## Shear strain between [110] and [001] as a handle on the mean nearest-neighbour distance of MoSi2 (I4/mmm)

The task is to find the shear strain between [110] and [001] that brings the mean nearest-neighbour distance of MoSi2 (I4/mmm) to 2.5566 Å, within 0.0020 Å, using r2SCAN in GPAW. The runs available to us cover 0, +1.8, +3.6 and +5.4 %, and nothing in between.

First we try 0 %, which gives 2.5891 Å. Look at where we started: an end of the range, and the value was already too high. Only one direction is left, so we go to +1.8 %, which gives 2.5831 Å. Right direction, but not far enough yet. Next is +5.4 %, further along, with 2.5555 Å. Here the result is inside the tolerance, and the search is done after three runs. To get exactly 2.5566 Å, interpolation between the runs suggests about +5.26 %.